# Crystals of space group R3m with a specified minimum direct gap

Which of the 8 crystals of space group R3m has a minimum direct gap of 0.47 eV, to within 0.06 eV? Calculations with TPSS in VASP answer this, taking one candidate at a time. Before the calculations reported here, each structure was relaxed using PBEsol.

Values of mean atomic mass, already known for all candidates, are as follows.

| candidate | mean atomic mass (u) |
|---|---|
| Al2SbAs | 63 |
| CaZnTeSe | 78 |
| CaScTlN2 | 63 |
| AlGa2In2P5 | 55 |
| Ge4SnTe4Se | 100 |
| ScZnInO4 | 41 |
| AlIn3Sb4 | 107 |
| MgZn2In2O6 | 44 |

In earlier results for crystals of space group R3m, the minimum direct gap mostly falls as the mean atomic mass rises: a higher mean atomic mass goes with a smaller minimum direct gap. The candidates are chosen accordingly.

Starting with AlGa2In2P5, the calculated minimum direct gap is 1.08 eV. The value is above the target, which calls for a higher mean atomic mass. CaZnTeSe, at 78 u, gives 1.47 eV. The result for CaZnTeSe runs counter to the expected trend and moves away from the target, which shows that more than the mean atomic mass is involved. Further candidates are calculated. Since the value lies above the target, AlIn3Sb4 is chosen for its higher mean atomic mass of 107 u. It yields 0.20 eV. A straight line through the last two results puts the target at a mean atomic mass of about 101 u. Of the crystals left, Ge4SnTe4Se comes nearest, with 100 u, and gives 0.50 eV. The tolerance is met, and this crystal is the one looked for. The search took four runs.